The volume per atom of K3P (P6_3/mmc) depends on the biaxial strain in the (0001) plane. We look for the biaxial strain in the (0001) plane at which it equals 38.5 Å³, within 0.1 Å³. All runs use PET-OMat-S in UPET. Only the settings 0, +1.2, +2.4 and +3.6 % are available for the calculations.

The first run is at 0 %. It gives 36.3 Å³. The value so far is too low. We know that stretching a crystal usually gives it more volume. This tells us which side to search. The next setting is +2.4 %, and it gives 37.8 Å³. A straight line through the last two runs reaches the target at about +3.5 %. The nearest available setting is +3.6 %. It gives 38.5 Å³. The value matches the target within the tolerance. The search is complete after three runs.